Selecting among crystals of space group R3m that contain phosphorus by effective hole mass

The search asks which of 9 crystals of space group R3m that contain phosphorus has an effective hole mass of 0.14 mₑ, within 0.01 mₑ. The effective hole mass is calculated with LDA in SIESTA 5.4.2, one candidate at a time. The crystal structures used here had already been relaxed with PBE before these calculations were run.

Values of the band gap for all candidates, taken from earlier calculations, appear in the following table.

```
candidate  band gap (eV)
AlInAsP            1.007
Ga5As2P3           0.661
AlGaSbP            0.304
AlGa3InP5          1.046
Al2In3P5           1.149
Li2Zn2AsP          0.869
Al5As2P3           1.216
AlGaAsP            1.023
Al2AsP             1.263
```

Earlier results for crystals of space group R3m that contain phosphorus show that those with a larger band gap mostly have a larger effective hole mass, and this guided the choice of candidates.

The first candidate is Al2In3P5, which gives 0.21 mₑ. Since the value lies above the target, the search moves to a smaller band gap and takes Li2Zn2AsP (0.869 eV), which yields 0.15 mₑ. This crystal is therefore the one the search was looking for, found after two runs.